**Finding the strain along [001] under uniaxial stress that gives La4BiSb3 (Pm-3m) a chosen volume per atom**

The question is this. At which strain along [001] under uniaxial stress does the volume per atom of La4BiSb3 (Pm-3m) reach 34.91 Å³, within 0.03 Å³? We answer it with calculations using PBE in the unnamed plane-wave code. The choice is restricted. Runs are possible at -2.25, -1.5, -0.75 and 0 %, and not at values in between.

We start at −1.5 %. The result is 35.12 Å³. Here the result is too high. Since stretching a crystal usually gives it more volume, we can tell where to look rather than guess. The next run uses −2.25 %, and it yields 34.90 Å³. We are now within the tolerance, and the search is complete. An interpolation between the runs puts the exact value of 34.91 Å³ at about −2.216 %.